### Finding the right share of S replaced by Te for a chosen mean nearest-neighbour distance in Co3Ni3Sn4S4 (Cm)

At which share of S replaced by Te does the mean nearest-neighbour distance of Co3Ni3Sn4S4 (Cm) reach 2.355 Å, give or take 0.010 Å? Calculations with LDA in CP2K can answer that. Results can be obtained for 0, 25, 50 and 75 % and nothing in between.

To begin with, a run at 0 % gives 2.272 Å. The opening run sat at one end of the range of settings, and its value was too low. With only one direction left to explore, we move to 50 %, which produces 2.327 Å.

On a straight line through the last two points, the target sits at about 75 %. The closest setting available is 75 %, with a result of 2.392 Å. Neither 50 % nor 75 % works. These neighbouring settings give results on either side of the target of 2.355 Å, but both fall outside the tolerance. The best we can do is 50 %, which gives 2.327 Å, while a straight line between the two results crosses the target at about 61 %.